For MnFe2Ni9 (Cmmm), what biaxial strain in the (001) plane gives a mean nearest-neighbour distance of 2.4711 Å within 0.0020 Å? Calculations with MEAM, done in LAMMPS, will tell us. The available settings are -1.5, -1, -0.5 and 0 %. Any answer therefore has to be one of these values.

A first run at 0 % returns 2.5037 Å.

The result so far is too high. Since stretching a crystal usually moves its atoms apart, the next setting should lie on the side that corrects this, so we ran -0.5 %, which gave 2.4951 Å.

From a linear estimate based on the last two runs, about -1.90 % should reach the target. The closest setting available is -1.5 %, giving 2.4718 Å.

This meets the target within the tolerance, and the search stops here. All together, three runs were made.